At which biaxial strain in the (001) plane does the in-plane stress of HfTiW2O8 (Cmm2) come to 2.58 GPa, within 0.50 GPa? I tried to answer this with PET-OMAD-S calculations in UPET. I could only run the calculations at -1.5, -0.75, +0.75 and +1.5 %, so the answer has to come from those settings.

My first run, at -1.5 %, gives -4.36 GPa. So far the value was too low. It is well established that more stretching needs more tensile stress, so the next setting to try was -0.75 %, and it gave -2.24 GPa. Fitting a straight line to the last two runs points to about +0.96 %. The nearest setting, +0.75 %, gives 2.55 GPa. That result lies within the tolerance, so three runs were all it took.

The following table collects each of the runs mentioned so far, from first to last.

```
strain (%)  in-plane stress (GPa)
-1.5                        -4.36
-0.75                       -2.24
0.75                         2.55
```